**Tuning the volume per atom of KScHf2O6 (Amm2) by pressure**

This memo reports a search for the pressure at which KScHf2O6 (Amm2) has a volume per atom of 13.1 Å³, to within 0.1 Å³. All runs use PBE in VASP. Runs are available only at 0, 2.5, 5, 7.5 and 10 GPa.

At 0 GPa, the starting point, the result is 14.0 Å³.
So far the value is too high, and pressure lowers the volume per atom. On that basis 5 GPa is next. Outcome: 13.5 Å³.
Drawing a straight line through the last two results puts the target near 9.0 GPa. At 10 GPa, the nearest setting available, the result is 13.1 Å³.
This lies within tolerance of the target of 13.1 Å³, and the search ends after three runs.